Here the task is to tune the biaxial strain in the (001) plane until the density of CoWP (Pnma) is 12.03 g/cm³, within 0.03 g/cm³. The runs are done with PBE in GPAW. You can only run the calculation at the following settings: -2.4, -1.2, 0, +1.2 and +2.4 %.

The first run, at 0 %, gives 12.37 g/cm³.

We move to +2.4 %, since the value so far is too high and stretching a crystal usually lowers its density. This run gives 12.02 g/cm³.

The run at +2.4 % gives 12.02 g/cm³ and so meets the target. We needed two runs to get here.